# Which of the crystals of space group P3m1 has the wanted density of states near the Fermi level

Among 12 crystals of space group P3m1, we look for one with a density of states near the Fermi level of 0.63 states/eV per atom ± 0.02 states/eV per atom. Candidates are calculated one by one with LDA in GPAW. Relaxation of the structures was done first, with rev-vdW-DF2.

The mean atomic mass of each candidate is already known:

```
candidate,mean atomic mass (u)
InBAsN,54
AlGaB2N4,22
VMoTeSe3,85
InBPN,43
V2Si3Sn2C3,46
Re2SeS3,91
VSnTe3Se,105
NbWSe2S2,83
Al2B2AsN3,24
InBSbN,65
VSnSe2S2,65
Ti2Ge2SnC,62
```

Earlier results for crystals of space group P3m1 show that those with a higher mean atomic mass mostly have a higher density of states near the Fermi level. This guides the choice. The first candidate is InBSbN. Its density of states near the Fermi level comes out as 0.30 states/eV per atom. The value falls short of the target, so the choice moves to a higher mean atomic mass. VSnTe3Se (105 u) gives 0.63 states/eV per atom. This crystal meets the target 0.63 states/eV per atom, and the search ends.